For Si2GeN4 (R3m), the question is which strain along [1-100] under uniaxial stress gives a transverse strain of −0.414 % within 0.040 %. It is answered with PBE calculations, run in GPAW 26.7.0. Runs are possible at -2.4, -1.2, +1.2 and +2.4 %, and not at any setting in between.

At −1.2 %, the first run yields 0.216 %.

It is known that a crystal that is stretched in one direction usually shrinks across it. As the value obtained so far is too high, the search moves to +1.2 %, and the result there is −0.206 %.

A straight line through the last two runs reaches the target at about +2.4 %. The nearest available setting is +2.4 %, which gives −0.399 %.

This is close enough to the target to fall within the tolerance, and the search finishes with three runs.